## The lattice parameter a of ZnPbCl6 (single layer) as a function of share of Pb replaced by Si, and where it meets the target

The aim here is a lattice parameter a of 6.3596 Å for ZnPbCl6 (single layer), accurate to 0.0200 Å, and the setting to vary is the share of Pb replaced by Si. All runs use PET-MAD-S 1.6+D3(BJ) in UPET 0.3.1. The calculations are limited to a fixed set of settings, namely 0, 33.3, 66.7 and 100 %, and no values in between are available.

At 33.3 %, the starting point, the result is 6.2439 Å. We are too low, but one run does not show which direction raises the value. A second run at 66.7 % gives 6.1212 Å.

From a linear estimate based on the last two runs, the target should lie near 2 %. The run at 0 %, as close as the settings allow, gives 6.3588 Å. With this the target of 6.3596 Å is reached within the tolerance, and the search ends after three runs.